Which biaxial strain in the (0001) plane gives PbSbAsO6 (P312) a band gap of 1.49 eV, to within 0.04 eV? This is determined by calculations with PBE in GPAW 26.7.0. All calculations start from structures previously relaxed with PBEsol. No settings other than -2.4, -1.2, 0, +1.2 and +2.4 % can be run.

The first run, at 0 %, gives 1.90 eV. Too high. To find the direction, a second run follows at -1.2 %, giving 2.10 eV.

A straight line through the last two runs reaches the target at about +2.5 %. The nearest available setting is +2.4 %, which gives 1.49 eV. This matches the target within tolerance. Three runs in total.